**Determination of the strain along [11-20] under uniaxial stress that gives TaWSe4 (P-6m2) a specified density**

Calculations with PBE+D3(BJ) in VASP are used to find the strain along [11-20] under uniaxial stress at which the density of TaWSe4 (P-6m2) comes to 9.144 g/cm³, to within 0.007 g/cm³. Calculations are available only at -1.5, -0.75, 0, +0.75 and +1.5 %.

Starting at 0 %, the calculation gives 9.196 g/cm³. So far the result is too high. It is known that stretching a crystal usually lowers its density. The search therefore moves to +1.5 %, and the result there is 9.130 g/cm³. The target is now bracketed by the runs at 0 % and +1.5 %. A run at +0.75 %, between these two settings, gives 9.163 g/cm³. The target of 9.144 g/cm³ lies between the results for +0.75 % and +1.5 %, which are neighbouring settings, but neither result is within the tolerance. The closer of the two is +1.5 %, with 9.130 g/cm³. Linear interpolation between the two results reaches the target at about +1.18 %.